This search looked for the thickness of a film with (11-20) faces that brought the minimum direct gap of Zn2Hg2TeSe2S (R3m) to 0.734 eV, within 0.050 eV, using LDA calculations in CP2K 2026.2. Relaxed structures were taken from prior PBE calculations. The calculations could be set up only at the following settings: 4.3, 6.4, 8.6 and 10.7 Å.

The first run, at 4.3 Å, gave 1.716 eV.

Because the first run had already used an extreme setting and its value was too high, the search could only move in one direction. The next run used 8.6 Å, which gave 1.011 eV.

Still short of the target, the search went further in the same direction, to 10.7 Å. The value there was 0.762 eV.

The result matched the target of 0.734 eV within the tolerance, and no further runs were made.